This page tracks a search through 10 crystals with the Heusler structure for a lattice parameter a of 5.796 Å within 0.040 Å, with each candidate calculated separately in UPET at the PET-OMat-S level. The following table lists the mean atomic mass of all candidates, which is already available.

```
candidate  mean atomic mass (u)
HfV2Si                       77
Ni2AgSi                      63
ZrFe2Sn                      80
Eu2HgBi                     178
FeCoPd2                      82
Cu2AgSn                      88
AlGaNi2                      54
NiRh2Sn                      96
MgZn2Cu                      55
LiMg2Tl                      65
```

For crystals with the Heusler structure, earlier results suggest that the mean atomic mass and the lattice parameter a mostly rise together, so those with a higher mean atomic mass tend to have a larger lattice parameter a. This guides the choice.

A first calculation for LiMg2Tl gives a lattice parameter a of 6.986 Å.

That is too high, so a crystal with a lower mean atomic mass is next: AlGaNi2, whose mean atomic mass is 54 u. It gives 5.792 Å.

Since the result agrees with the target value, 5.796 Å, within the tolerance, this is the crystal we wanted.